Progress on finding the strain along [110] under uniaxial stress that gives TiAl (P4/mmm) the wanted volume per atom

The question for this part of the work was at what strain along [110] under uniaxial stress the volume per atom of TiAl (P4/mmm) comes to 15.461 Å³, within 0.008 Å³. We answered it with LDA calculations in SIESTA. The calculations could only be carried out at 0, +0.75, +1.5 and +2.25 %, so the answer has to be read from these settings.

We began at 0 % and obtained 15.370 Å³.

The value obtained so far was too low, and since stretching a crystal usually gives it more volume, the search moved to +1.5 %, which gave 15.437 Å³.

From a linear estimate based on the last two runs we expected the target at about +2.04 %, so we ran at +2.25 %, the closest setting available, and obtained 15.475 Å³.

With the neighbouring settings +1.5 % and +2.25 % bracketing the target of 15.461 Å³ but neither result within the tolerance, the search concluded without success. Of the two, +2.25 % came nearest, at 15.475 Å³. Linear interpolation between them gives an estimate of about +1.97 %.